**Finding a target minimum direct gap among crystals of two elements**

Among 8 crystals of two elements, we look for a minimum direct gap of 3.7 eV, within 0.1 eV. Calculations with BLYP+D3(BJ) in SIESTA 5.4.2 test the candidates one after another. From earlier calculations, we already have the volume per atom for each candidate:

| candidate | structure | volume per atom (Å³) |
|---|---|---|
| AlSe | P6_3mc | 24.616 |
| AlP | zinc blende | 20.483 |
| CdSe | zinc blende | 28.772 |
| LiN3 | R-3m | 10.802 |
| KN3 | R-3m | 19.869 |
| ZnSe | zinc blende | 23.096 |
| NaN3 | R-3m | 14.218 |
| Mg3Sb2 | P-3m1 | 24.982 |

Earlier results for crystals of two elements show a trend. Those with a larger volume per atom mostly have a smaller minimum direct gap. This guides the choice. We start with CdSe. The result is 0.7 eV. The value is below the target. Next is NaN3, with a smaller volume per atom of 14.218 Å³. It gives 4.1 eV. Too high. We move to a larger volume per atom and pick KN3 (19.869 Å³). The result is 4.3 eV. For KN3, the value went the wrong way. So volume per atom alone does not decide the result. We continue. Since the result is above the target, the next candidate should have a larger volume per atom. We choose AlP (20.483 Å³), which gives 3.7 eV. Close enough. This is the crystal with a result near 3.7 eV, and no more candidates are needed.